Our goal was an effective electron mass of 0.584 mₑ, within 0.005 mₑ, for KMoS2 (P-1). The question was which strain along [100] under uniaxial stress gave this, and we found out by calculation with PBE in SIESTA 5.4.2. We restricted ourselves to -2, -1, 0, +1 and +2 %, because no calculations could be carried out at any other setting.

Our first run was at 0 %. It gave 0.605 mₑ. That was too high. To learn which way the value changed, we ran a second calculation at -2 %, which gave 0.557 mₑ. The last two runs defined a straight line, which met the target at about -0.9 %. We chose -1 % as the nearest setting, and it gave 0.582 mₑ. That was close enough, and the search ended here.